Finding the pressure at which NiPdSiGe (Pmm2) reaches a target lattice parameter c

Here is how I found the pressure at which NiPdSiGe (Pmm2) has a lattice parameter c of 5.0062 Å, to within 0.0020 Å. All runs were done with PET-OMat-S in UPET 0.3.1. I should add that I can only run the calculations at 0, 1.5, 3 and 4.5 GPa and at nothing in between.

The first setting was 0 GPa, with a result of 5.0199 Å. The value so far was too high, and since pressure usually shortens the lattice parameters, the next setting had to lie on the side that corrects this. I chose 3 GPa, which gave 5.0000 Å. A straight line through the last two runs reaches the target at about 2.1 GPa, and the nearest setting available is 1.5 GPa, which gave 5.0096 Å. No setting reached the target in the end. 1.5 GPa and 3 GPa are neighbours among the available settings, and 5.0062 Å lies between their results, yet neither result falls within the tolerance. The closer of the two is 1.5 GPa, with 5.0096 Å, and a straight line between them reaches the target at about 2.0 GPa.